### Finding the strain along [001] under uniaxial stress that gives Hf3SnO8 (Amm2) a wanted minimum direct gap

At which strain along [001] under uniaxial stress does the minimum direct gap of Hf3SnO8 (Amm2) reach 2.928 eV, within 0.006 eV? This is answered with PBE calculations in GPAW 26.7.0. Only the following settings can be run: -1.5, -0.75, 0, +0.75 and +1.5 %.

The first run, at 0 %, gives 2.917 eV.

That is lower than wanted, but from one run the direction is unclear. A run at +0.75 % gives 2.887 eV.

The direction was wrong, so we turn around and run at -1.5 %. The result is 2.982 eV.

The runs at -1.5 % and 0 % lie on either side of the target. We choose -0.75 % between them and obtain 2.949 eV.

The best that the available settings offer is 0 %, with 2.917 eV, and that is still outside the tolerance. The target 2.928 eV lies between the results for the neighbouring settings -0.75 % and 0 %. A straight line through those two results crosses the target at about -0.26 %.